Here we look for a pressure that brings the volume per atom of SiSn6C5 (Cm) to 16.369 Å³. The tolerance is 0.100 Å³. The runs use PBEsol in the unnamed code. Only a fixed set of settings can be run: 0, 2, 4 and 6 GPa.

Our first setting is 6 GPa. It gives 16.043 Å³. The last value was too low. Since pressure lowers the volume per atom, the right move is toward 2 GPa. The result there is 16.698 Å³. Draw a straight line through the last two results. It hits the target near 4.0 GPa. We run at 4 GPa, the closest setting we have, and get 16.345 Å³. The run at 4 GPa gives 16.345 Å³, which meets the target. The search took three runs.